# Selecting from crystals that contain potassium by minimum direct gap

Which of 12 crystals that contain potassium has a minimum direct gap of 1.9 eV, within 0.1 eV? To find out, we calculate the minimum direct gap of one candidate after another with WC in FLEUR MaX-R8.1. The geometries were taken from an earlier relaxation with PBEsol. For all candidates, the mean atomic mass is known in advance. The values are as follows.

```
candidate	mean atomic mass (u)
KNbO3 (R3m)	36
K2NaInF6 (Fm-3m)	33
KCdP (P4/nmm)	61
K2SeBr6 (Fm-3m)	71
K2HgO2 (I4/mmm)	62
KLaSe2 (R-3m)	84
K2TaNbO6 (P4/mmm)	45
KH (rock salt)	20
K3Sb (Fm-3m)	60
K3Bi (Fm-3m)	82
K3As (Fm-3m)	48
KLiS (P4/nmm)	26
```

The choice of candidates is guided by earlier results for crystals that contain potassium, in which a higher mean atomic mass mostly came with a smaller minimum direct gap.

1. For KLiS, the first crystal calculated, the result is 3.2 eV.
2. The result lies above the target. We therefore move to a higher mean atomic mass and calculate K2TaNbO6 (45 u), which yields 2.0 eV.

Since this is within the tolerance of the target, no further crystals need to be examined.